Finding a target band gap among crystals of space group C2/c

Among 8 crystals of space group C2/c, we look for a band gap of 2.98 eV. A deviation of up to 0.07 eV is accepted. Candidates are calculated one by one with PBE+D3(BJ), using CP2K 2026.2. The structures used here come from an earlier relaxation with PBEsol. The table below gives the mean atomic mass of all candidates. These values are known beforehand.

\begin{tabular}{lr}
\hline
candidate & mean atomic mass (u) \\
\hline
CdSe2O5 & 43.8 \\
Cd2P3I & 74.1 \\
RbLiF2 & 32.6 \\
MgSe2O5 & 32.8 \\
KSbO2 & 48.2 \\
Ge2SnO6 & 40.0 \\
CsGaTe2 & 114.5 \\
ZnSe2O5 & 37.9 \\
\hline
\end{tabular}

Among crystals of space group C2/c, earlier results link mean atomic mass and band gap: those with a higher mean atomic mass mostly have a smaller band gap. This helps us pick.

1. The search begins with Ge2SnO6, which gives 2.07 eV.
2. This is too low. So the next crystal should have a lower mean atomic mass. We take RbLiF2, with mean atomic mass 32.6 u. It gives 6.53 eV.
3. From a straight line through the two most recent points, a mean atomic mass of about 38.5 u is expected to meet the target. Among those left, ZnSe2O5 (37.9 u) is nearest, and its result is 3.02 eV.

This is the crystal we wanted. It took three runs.